Which of 14 crystals of three elements has a minimum direct gap of 4.3 eV, within 0.2 eV? We calculate the minimum direct gap one candidate at a time with HSE06 in the unnamed plane-wave code. The relaxed structures come from r2SCAN. The table lists the known mean atomic mass of every candidate.

| candidate | structure | mean atomic mass (u) |
|---|---|---|
| SrZn2O3 | Immm | 44 |
| GaBAs2 | R3m | 58 |
| GaAgSe2 | P3m1 | 84 |
| Ge2N2O | Cmc2_1 | 38 |
| SrCa2O3 | Immm | 36 |
| Ga4In3Sb7 | R3m | 105 |
| Mg6Te5Se | C2/m | 72 |
| LaVO4 | I4_1/amd | 42 |
| BaTiO3 | Amm2 | 47 |
| ScAlO3 | C2/c | 24 |
| InCuSe2 | I-42d | 84 |
| LaBiO4 | C2/c | 69 |
| Be3HgO4 | I-42m | 36 |
| LaScSe3 | Pnma | 84 |

Earlier results show a trend for crystals of three elements. A higher mean atomic mass usually comes with a smaller minimum direct gap. We choose candidates with this in mind. The search begins with LaScSe3. The result is 2.3 eV. Too low. Next is GaBAs2, whose mean atomic mass is lower, at 58 u. The result is 1.1 eV. The result for GaBAs2 moved away from the target, against the rule of thumb. So the mean atomic mass is not all that counts. We continue. Since the result is too low, the next candidate has a lower mean atomic mass: SrCa2O3, at 36 u, giving 4.2 eV. This is the crystal we wanted. We stop here.